**A screen of crystals of space group P3m1 that contain tin for a chosen volume per atom**

The target is a volume per atom of 24.953 Å³, within 0.500 Å³, and the candidates are 9 crystals of space group P3m1 that contain tin. Calculations with revTPSS in VASP are run for one candidate after another.

The search is guided by the mean atomic mass, which is known for each candidate and listed here.

```json
[
  {"candidate": "Ge7Sn", "mean atomic mass (u)": 78},
  {"candidate": "Si5Ge2Sn", "mean atomic mass (u)": 51},
  {"candidate": "Si3SnC4", "mean atomic mass (u)": 31},
  {"candidate": "Mg4SiSnO8", "mean atomic mass (u)": 27},
  {"candidate": "Si5Sn", "mean atomic mass (u)": 43},
  {"candidate": "GeSnSeS", "mean atomic mass (u)": 76},
  {"candidate": "SnPbSeS", "mean atomic mass (u)": 109},
  {"candidate": "Si2GeSn", "mean atomic mass (u)": 62},
  {"candidate": "Si3Sn", "mean atomic mass (u)": 51}
]
```

For crystals of space group P3m1 that contain tin, earlier results indicate that the volume per atom is mostly larger where the mean atomic mass is higher. The search uses this to decide which candidate to try. The first crystal to be calculated is Si2GeSn, and the result is 24.391 Å³. The result is below the target. The search therefore moves to a crystal with a higher mean atomic mass, Ge7Sn (78 u), which gives 24.615 Å³. With this result inside the tolerance, the crystal is identified, and the workflow stops after two runs.